Goal: the strain along [0001] under uniaxial stress at which the density of Zr10SiSb6As (P-31m) reaches 7.46 g/cm³, within 0.01 g/cm³. Calculations use SevenNet-0 in SevenNet. Calculations can be done for -1, 0, +1 and +2 % and for no other settings.

At -1 %, the first calculation gives 7.56 g/cm³. Current value: too high. Since stretching a crystal usually lowers its density, the search moves toward +1 %. The run at +1 % gives 7.50 g/cm³.

By a straight line through the last two results, the target lies near +2.3 %. +2 % is the closest setting available. It yields 7.46 g/cm³. This lies within the tolerance. The search ends.